This section describes how I searched 14 crystals of three elements for an effective hole mass of 0.671 mₑ (within 0.090 mₑ), computing the effective hole mass for each candidate in turn with PBE in CP2K 2026.2. I took the geometries from a prior relaxation with PBEsol. From earlier calculations, I have the following values of band gap for the candidates.

```
candidate     structure  band gap (eV)
YScO3              P3m1           3.69
K3IBr2           I4/mmm           4.07
ZrNiSn     half-Heusler           0.56
ScAl5N6            P3m1           3.07
Ce2ZrO6           P-3m1           1.93
Al3P2N             Imm2           0.35
Ca5Br8Cl2          P4/n           4.50
B3Sb2As            Imm2           0.73
Ba3Zr2S7         I4/mmm           0.42
YAlN2              Pmmn           0.96
WGe2O5             C2/m           2.72
TiSi2O6              C2           4.29
Mg6ZnO7            R-3m           3.50
Zn5HgS6            P3m1           1.00
```

Among crystals of three elements, a larger band gap has mostly gone with a larger effective hole mass in earlier results, and I chose candidates accordingly.

1. For the first candidate, WGe2O5, the calculation gives 2.803 mₑ.
2. Since the result exceeds the target, the next candidate has a smaller band gap. I took Al3P2N (0.35 eV) and obtained 0.508 mₑ.
3. Linearly, the last two results suggest a band gap of roughly 0.52 eV. The nearest remaining candidate, ZrNiSn (0.56 eV), gives 0.639 mₑ.

With this result, the crystal meets the target value 0.671 mₑ, and no further candidates were needed.